## Searching crystals of the CsCl type that contain rhodium for a set maximum zone-centre phonon frequency without LO shift

The task was to find, among 9 crystals of the CsCl type that contain rhodium, one whose maximum zone-centre phonon frequency without LO shift was 152 cm⁻¹ within 5 cm⁻¹. Candidates were calculated one at a time with PBE in VASP 6.6.1. Each candidate's volume per atom, taken from earlier calculations, is given in the table.

| candidate | volume per atom (Å³) |
|---|---|
| ZrRh | 17.91 |
| InRh | 16.97 |
| CoRh | 13.07 |
| MnRh | 13.94 |
| MgRh | 15.20 |
| YRh | 20.22 |
| TiRh | 15.03 |
| AlRh | 13.52 |
| CuRh | 13.21 |

Among crystals of the CsCl type that contain rhodium, earlier results had shown that the maximum zone-centre phonon frequency without LO shift was mostly lower where the volume per atom was larger. We used this to pick candidates.

1. First, MgRh was calculated and gave 273 cm⁻¹.
2. Too high: the next choice was YRh, whose volume per atom was larger at 20.22 Å³. The result was 139 cm⁻¹.
3. To bring the value up, we picked ZrRh, with a smaller volume per atom of 17.91 Å³, and obtained 154 cm⁻¹.

It met the target of 152 cm⁻¹, so no further crystals were examined.